Which share of P replaced by N gives GaP (zinc blende) a density of 4.525 g/cm³, within 0.080 g/cm³? Runs with PBE in VASP 6.6.1 settle it. Runs are possible only at the following settings: 0, 25, 50, 75 and 100 %.

The first run, at 0 %, gives 4.008 g/cm³. Starting at the extreme setting left a value that is too low. Every remaining setting lies on one side. The next run uses 50 % and gives 4.794 g/cm³. By a straight line through the last two points, the target lies at about 33 %. 25 % is the nearest setting and gives 4.377 g/cm³. Neither neighbour is within the tolerance: 25 % and 50 % bracket 4.525 g/cm³ but both miss. Closest: 25 %, at 4.377 g/cm³. A straight line between the two gives roughly 34 %.

The table gives every run from this text in the order it was made.

```
share replaced (%),density (g/cm³)
0,4.008
50,4.794
25,4.377
```